The aim here is to find the pressure at which AlIn3Cu4O8 (P2/m) has a minimum direct gap of 0.67 eV, give or take 0.01 eV, using calculations with PBEsol in VASP. The calculations can only be run at a fixed set of settings, however: 0, 2, 4 and 6 GPa.

The opening run is made at 6 GPa and returns 0.70 eV. The search began at an extreme setting, and the result came out too high. That leaves settings on one side only. Trying 2 GPa next gives 0.63 eV. Drawing a straight line through the two most recent results puts the target near 4.3 GPa. We run at 4 GPa, the closest setting on offer, and get 0.66 eV. This falls within the tolerance of the target, and the search ends after three runs.

The full sequence of calculations, as described above, is set out in the table below.

```
pressure (GPa)	minimum direct gap (eV)
6	0.70
2	0.63
4	0.66
```